Which of 11 films with (110) faces has a work function of 4.57 eV, within 0.03 eV? The work function is calculated with PBEsol in GPAW 26.7.0, one candidate at a time.

Earlier calculations have already determined the mean nearest-neighbour distance of each candidate. These values are listed here.

| candidate | crystal structure | film | mean nearest-neighbour distance (Å) |
|---|---|---|---|
| TiGa(110) | P4/mmm | 15.7 Å | 2.765 |
| Al2Pt(110) | antifluorite | 6.3 Å | 2.509 |
| Ta(110) | bcc | 18.5 Å | 2.804 |
| InAuSn2(110) | P4/mmm | 7.3 Å | 2.991 |
| Ta2NbIr(110) | Heusler | 4.5 Å | 2.631 |
| ScNbGa2(110) | P4/mmm | 8.2 Å | 2.807 |
| Co4CuPd(110) | – | 7 Å, Cu at the surface | 2.369 |
| AlCo2Cu2(110) | Imm2 | 6.2 Å | 2.426 |
| Co3Pd(110) | Pmmm | 8.3 Å | 2.413 |
| TaW(110) | Cmme | 6.6 Å | 2.643 |
| V2MnCo(110) | P4/mmm | 4.0 Å | 2.310 |

For films with (110) faces, earlier results suggest that a larger mean nearest-neighbour distance usually comes with a smaller work function, so the choice follows that trend.

The calculation for ScNbGa2(110), the first candidate, gives a work function of 3.83 eV. The result is below the target. The next candidate should have a smaller mean nearest-neighbour distance, and Co3Pd(110) (mean nearest-neighbour distance 2.413 Å) gives 5.10 eV. From a linear estimate, the target corresponds to a mean nearest-neighbour distance of roughly 2.577 Å. We therefore calculate Ta2NbIr(110), whose mean nearest-neighbour distance of 2.631 Å is nearest to this, and obtain 4.42 eV. Since the value falls short of the target, we turn to a crystal with a smaller mean nearest-neighbour distance, Al2Pt(110) (2.509 Å). Its result is 4.63 eV. Taken together, the results so far and the rule that guided the search place the wanted crystal at a mean nearest-neighbour distance between 2.509 Å and 2.631 Å. None of the untried candidates falls in that range, so the search ends without a match. The closest result was that of Al2Pt(110), at 4.63 eV.